For C4S3N5 (P-1), the pressure giving a lattice parameter a of 4.03 Å within 0.01 Å is located with rVV10 calculations in the unnamed code. Runs exist for 0, 1, 2 and 4 GPa and for no other setting.

The calculation at 0 GPa comes first and gives 4.17 Å. The value so far is too high. Since pressure usually shortens the lattice parameters, the next setting is 1 GPa, which gives 4.09 Å. A straight line through the last two runs reaches the target at about 1.7 GPa. The nearest available setting, 2 GPa, gives 4.03 Å. The result matches the target of 4.03 Å within tolerance, and no further runs are needed.